For 11 crystals of space group Imm2, the task is to find one whose mean nearest-neighbour distance equals 1.893 Å within 0.020 Å, by calculating the mean nearest-neighbour distance of single candidates in UPET 0.3.1 with PET-OMat-S. The mean atomic mass is known for all candidates, as shown in the table.

| candidate | mean atomic mass (u) |
|---|---|
| Ga3AsP2 | 57.67 |
| Ta5NbN6 | 90.14 |
| Ni2PdPt2 | 122.79 |
| YSc2AlInN5 | 39.07 |
| Al4GaAs5 | 55.23 |
| Sn2SeS3 | 68.76 |
| AlGaCu2O4 | 35.97 |
| GaSb2AsP2 | 75.02 |
| Zr3HfNbN5 | 61.51 |
| GaIn2BiSb2 | 125.31 |
| SiGeSn | 73.14 |

Earlier results for crystals of space group Imm2 show that those with a higher mean atomic mass mostly have a larger mean nearest-neighbour distance. This is used to guide the choice of candidates.

A first calculation for Zr3HfNbN5 gave a mean nearest-neighbour distance of 2.261 Å. Since the value was above the target, AlGaCu2O4 was tried next, with a lower mean atomic mass of 35.97 u. The result was 1.895 Å. The result lies within the tolerance, and the crystal is taken as the one that was looked for.